# A crystal with a given maximum gap near the Fermi level among point defects in crystals that contain indium

Task: find which of 11 point defects in crystals that contain indium has a maximum gap near the Fermi level of 0.77 eV within 0.10 eV, calculating the maximum gap near the Fermi level with HISS in the unnamed code for one candidate at a time. From earlier calculations, the candidates have the following distances to the site's neighbours.

```
candidate  crystal structure                      defect  mean distance to neighbours (Å)
Na3InP2O8               C2/m   N-doped, cell of 42 atoms                           1.6416
InGaZnO4                 R3m  Co-doped, cell of 28 atoms                           1.9728
GaIn3Sb4               I-42m   B-doped, cell of 32 atoms                           2.3473
In2O3                   R-3c                    3.57% Li                           2.1719
InAgSe2                I-42d   S-doped, cell of 40 atoms                           2.5250
In2S3                   R-3c  Ge-doped, cell of 30 atoms                           2.7731
In2CdO4               spinel                      25% Ga                           2.0271
In7As4P3                  R3  Si-doped, cell of 28 atoms                           2.5553
CuInS2                 I-42d                      10% Ga                           2.2916
Mg2InPN4              Pmn2_1  Hg-doped, cell of 64 atoms                           2.3061
In4CdP4S                 R3m  Al-doped, cell of 40 atoms                           2.4031
```

The choice is guided by earlier results for point defects in crystals that contain indium: a larger distance to the site's neighbours mostly means a smaller maximum gap near the Fermi level. First: S-doped InAgSe2, giving 1.48 eV. The result is too high. Ge-doped In2S3, with the larger distance to the site's neighbours of 2.7731 Å, follows and gives 0.75 eV. The result meets 0.77 eV within the tolerance, and this crystal is the one looked for.